## Screening crystals of space group Imm2 for a wanted value of effective electron mass

I want to find, among 12 crystals of space group Imm2, one with an effective electron mass of 0.397 mₑ within 0.040 mₑ. Each candidate is calculated separately with PBEsol in VASP.

Earlier calculations give the band gap of each candidate, as listed below.

```
candidate,band gap (eV)
Mg3Pb2SeS4,0.9
CaHfAl2O6,4.1
SrCaTi2O6,2.2
Sn2Pb4P2O13,0.9
B3Sb2As,0.6
AlGaTeS2,1.9
Hg2PbTe2Se,0.3
Mg2Pb3SeS4,0.7
Al2SeS2,1.1
Ga5As4P,0.7
NaLaSn2O6,2.1
MgZn2Te3,1.5
```

Earlier results for crystals of space group Imm2 show that those with a larger band gap mostly have a larger effective electron mass. I use this to choose the next candidate. I start with AlGaTeS2, whose effective electron mass comes out as 0.344 mₑ. To bring the value up I need a larger band gap, so I calculate NaLaSn2O6 (2.1 eV) and find 0.411 mₑ. With this I have found the crystal for the target of 0.397 mₑ after two runs.